# Tuning the density of Cd2SnPb2Te5 (R3m) by biaxial strain in the (0001) plane

Search over biaxial strain in the (0001) plane for Cd2SnPb2Te5 (R3m). Goal: density = 7.41 g/cm³ within 0.01 g/cm³. Runs: r2SCAN, VASP. Runs are available only at -1.5, -0.75, 0, +0.75 and +1.5 %.

Start at 0 %. Result: 7.35 g/cm³.

Value so far is too low. Since stretching a crystal usually lowers its density, the next setting is −0.75 %, which gives 7.41 g/cm³.

That meets the tolerance. No further runs needed.